**Selecting a crystal by minimum direct gap from among films that contain gallium**

The aim is to find, among 13 films that contain gallium, one with a minimum direct gap of 2.19 eV within 0.05 eV. Candidates are calculated one by one using r2SCAN in GPAW. For reference, the table below lists the mean nearest-neighbour distance of every candidate, taken from earlier calculations.

| candidate | crystal structure | film | mean nearest-neighbour distance (Å) |
|---|---|---|---|
| Ga2AsP(11-20) | R3m | 4.0 Å | 2.3317 |
| AlGa2SbAs2(100) | I-4m2 | 6.2 Å | 2.4891 |
| Ga3As2P(010) | Imm2 | 17.8 Å | 2.3974 |
| GaAs(10-10) | wurtzite | 10.3 Å | 2.4212 |
| GaInAs2(11-20) | R3m | 8.3 Å | 2.4901 |
| ZnGa2S4(101) | I-42m | 4.7 Å | 2.1971 |
| AlGaSbAs(11-20) | P3m1 | 6.3 Å | 2.4858 |
| Ga2GeS(110) | I-42d | 11.9 Å | 2.4073 |
| Al2GaAs3(010) | Imm2 | 6.1 Å | 2.4425 |
| Ga2InAs3(010) | Imm2 | 18.7 Å | 2.4773 |
| GaIn2Sb2As(11-20) | P3m1 | 4.4 Å | 2.6068 |
| Ga2Te5(100) | I4/m | 7.9 Å | 2.6403 |
| AlGa2As3(11-20) | P3m1 | 4.0 Å | 2.3923 |

Earlier results for films that contain gallium show that those with a larger mean nearest-neighbour distance mostly have a smaller minimum direct gap, and this guides the choice of the next candidate.

The search starts with Ga2InAs3(010). Its minimum direct gap comes out at 0.96 eV. The result lies below the target. We therefore move to a smaller mean nearest-neighbour distance and try ZnGa2S4(101) (2.1971 Å), which gives 2.57 eV. Since the value is too high, Ga2AsP(11-20) is tried next because of its larger mean nearest-neighbour distance of 2.3317 Å. Its result is 2.28 eV. The last two results, joined by a straight line, indicate a mean nearest-neighbour distance of around 2.3735 Å. The closest candidate still available is AlGa2As3(11-20) (2.3923 Å). Its result is 2.21 eV. That matches the target within the tolerance, and the search stops.